The task is to locate the biaxial strain in the (001) plane at which SmRuSi (P4/nmm) reaches a volume per atom of 19.903 Å³, with a tolerance of 0.040 Å³. Calculations were done with PBEsol in VASP. Only the following settings can be checked: 0, +0.8, +1.6 and +2.4 %.

Run 1 was made at 0 % and gave 19.663 Å³. So far the value is too low, and stretching a crystal usually gives it more volume. On that basis +0.8 % is next. Outcome: 19.833 Å³.

The last step went the right way but not far enough, so +1.6 %, further on, is next. It gives 20.016 Å³. For the neighbouring settings +0.8 % and +1.6 %, the results sit on either side of 19.903 Å³, but neither lies within tolerance. The search closes here without a match. Nearest is +0.8 % at 19.833 Å³, and linear interpolation suggests about +1.11 %.

Below is the complete list of runs, kept in the order they were performed.

| strain (%) | volume per atom (Å³) |
|---|---|
| 0 | 19.663 |
| 0.8 | 19.833 |
| 1.6 | 20.016 |